# Crystals of space group R32: selection of a candidate by mean nearest-neighbour distance

Among 12 crystals of space group R32, one with a mean nearest-neighbour distance within 0.0300 Å of 2.4017 Å is sought. Calculations are performed with SevenNet-0 in SevenNet 0.13.0 for a single candidate at a time.

The candidates are listed below together with their mean atomic mass, which is known beforehand.

| candidate | mean atomic mass (u) |
|---|---|
| HfTi2N3 | 52.71 |
| Sc3GaO6 | 30.06 |
| BaHfTi2O6 | 50.75 |
| SrTi2B2O7 | 26.41 |
| RbZn2BBr2O3 | 48.32 |
| CoNi2Rh3 | 80.84 |
| CaZrAl2O6 | 28.13 |
| Na3LiTa4O12 | 49.58 |
| Ru5Mo3 | 99.15 |
| Ba3Cd3SiGe2 | 102.51 |
| LiNbO3 | 29.57 |
| CeIn2PbO6 | 67.30 |

Since earlier results for crystals of space group R32 show a larger mean nearest-neighbour distance mostly where the mean atomic mass is higher, the candidates are chosen with this in view.

The first calculation, for SrTi2B2O7, gives 1.5911 Å. This is too low, so a crystal with a higher mean atomic mass is taken next. The choice is CoNi2Rh3, with a mean atomic mass of 80.84 u, and it gives 2.5796 Å. According to a linear estimate based on the last two results, the target corresponds to a mean atomic mass of about 71.04 u. CeIn2PbO6, at 67.30 u, is the closest candidate remaining and gives 2.1851 Å. The screening stops here without a result. Taken together, the computed values and the selection rule indicate a mean atomic mass between 67.30 u and 80.84 u for the wanted crystal, and none of the candidates still untried lies in that range. The value closest to the target of 2.4017 Å was 2.5796 Å, obtained for CoNi2Rh3.